**Which of the crystals of space group P-6m2 that contain nitrogen has the wanted formation energy**

I looked for a crystal among 11 crystals of space group P-6m2 that contain nitrogen with a formation energy of 1.139 eV/atom within 0.080 eV/atom, calculating one candidate at a time with rev-vdW-DF2 in Quantum ESPRESSO.

Below is the volume per atom of each candidate, taken from earlier calculations.

```json
[
  {"candidate": "ZnSiN2", "volume per atom (Å³)": 12.05},
  {"candidate": "AlB3PN3", "volume per atom (Å³)": 13.17},
  {"candidate": "GaB3P2N2", "volume per atom (Å³)": 13.81},
  {"candidate": "AlB3N4", "volume per atom (Å³)": 10.76},
  {"candidate": "BN", "volume per atom (Å³)": 8.87},
  {"candidate": "GaB3PN3", "volume per atom (Å³)": 13.63},
  {"candidate": "AlB3P2N2", "volume per atom (Å³)": 13.45},
  {"candidate": "B6AsN5", "volume per atom (Å³)": 10.70},
  {"candidate": "InB3P2N2", "volume per atom (Å³)": 15.17},
  {"candidate": "GaB5Sb3N3", "volume per atom (Å³)": 15.57},
  {"candidate": "B4PN3", "volume per atom (Å³)": 10.75}
]
```

The choice of candidates rests on earlier results for crystals of space group P-6m2 that contain nitrogen: those with a larger volume per atom mostly have a higher formation energy.

I started with AlB3N4. Its formation energy comes out as -0.661 eV/atom. The result is below the target, so I took GaB5Sb3N3, with a larger volume per atom of 15.57 Å³. It gives 1.159 eV/atom. This is the crystal I was looking for, so the search ends here.